At which biaxial strain in the (001) plane does the density of MgSc6CdC2 (Fm-3m) reach 3.77 g/cm³, within 0.01 g/cm³? Runs with PBEsol in GPAW 26.7.0 answer this. Runs are restricted to -1.5, 0, +1.5 and +3 %, and the search is confined to these settings.

The search begins at 0 %, with a result of 3.82 g/cm³.

It is known that stretching a crystal usually lowers its density. Because the current value is too high, the next run used +1.5 % and obtained 3.76 g/cm³. That result is within the tolerance, and the search stops after two runs.